**A search through crystals of space group I4/mmm that contain molybdenum for a given maximum zone-centre phonon frequency without LO shift**

Which of 14 crystals of space group I4/mmm that contain molybdenum has a maximum zone-centre phonon frequency without LO shift of 409.11 cm⁻¹, within 20.00 cm⁻¹? We calculate the maximum zone-centre phonon frequency without LO shift for one candidate at a time. Each run uses PET-MAD-S 1.6 in UPET 0.3.1. Previous calculations provide the volume per atom for all candidates. They are listed in the following table.

```
candidate,volume per atom (Å³)
Nb2Mo3,16.6
NbV2Mo2C5,10.1
WMo2,15.9
Ta2Mo5,16.3
W2Mo,15.9
TiMo2,16.0
Hf2NbMo2C5,11.3
Zr2NbMo2C5,11.5
RuMo2,15.1
Al3Mo,14.8
Nb7Mo,17.9
MoGe2,15.0
Ti2Al12WMo,15.1
Pd3Mo,14.8
```

The choice is guided by earlier results for crystals of space group I4/mmm that contain molybdenum. In those, the volume per atom and the maximum zone-centre phonon frequency without LO shift mostly move in opposite directions. A larger volume per atom therefore points to a lower maximum zone-centre phonon frequency without LO shift. We start with Hf2NbMo2C5. The result is 648.44 cm⁻¹. We are above the target. Next is Al3Mo, with a larger volume per atom of 14.8 Å³. Its result is 395.72 cm⁻¹. Al3Mo meets the target with 395.72 cm⁻¹. The search took two runs.